## Which of the point defects in crystals that contain iridium has the wanted substitution energy

This section searches 9 point defects in crystals that contain iridium for a substitution energy of 0.87 eV, with a tolerance of 0.04 eV. The calculations use PBE in VASP 6.6.1 and proceed candidate by candidate. The distance to the site's neighbours of each candidate has been calculated before. The table that follows reports these results.

```
candidate	crystal structure	defect	mean distance to neighbours (Å)
AlIr	P3m1	Cd-doped, −3% biaxial strain in the (0001) plane, cell of 32 atoms	2.750
IrTeSe	R3	P-doped, cell of 24 atoms	2.448
Sc4Ir7Si6	Im-3m	Ge-doped, cell of 34 atoms	2.580
Lu2AgIrBi2	R3m	Ru-doped, cell of 24 atoms	2.839
Co3IrSi4	R3	Ga-doped, cell of 32 atoms	2.651
IrSi	Pnma	As-doped, cell of 32 atoms	2.626
Pd2Ir	CdI2 type	Co-doped, cell of 27 atoms	2.731
Ir	fcc	Zn-doped, cell of 27 atoms	2.739
SrIr2	cubic Laves	Ni-doped, cell of 24 atoms	2.733
```

Earlier work on point defects in crystals that contain iridium shows a common tendency. Those with the larger distance to the site's neighbours mostly also have the higher substitution energy. The next candidate is chosen with this in mind. The search starts with Ge-doped Sc4Ir7Si6. The result is 0.52 eV. Since the value is too low, the next candidate should have a larger distance to the site's neighbours. For As-doped IrSi (2.626 Å), the result is 0.90 eV. This lies within the tolerance. This crystal is the one that was sought.